For MgZnSiO4 (Imma), I searched for the strain along [001] under uniaxial stress that gives a volume per atom of 9.66 Å³ within 0.01 Å³, using PBEsol in VASP. There are no runs outside -1.2, 0, +1.2 and +2.4 %, so intermediate settings cannot be checked.

The initial calculation at 0 % gives 9.56 Å³. The last value is too low, and stretching a crystal usually gives it more volume. The next setting is therefore +1.2 %, with a result of 9.61 Å³. A straight-line estimate through the last two runs gives about +2.4 %. Running the nearest setting, +2.4 %, yields 9.65 Å³. That is close enough to 9.66 Å³ to be within the tolerance, so no further runs are needed.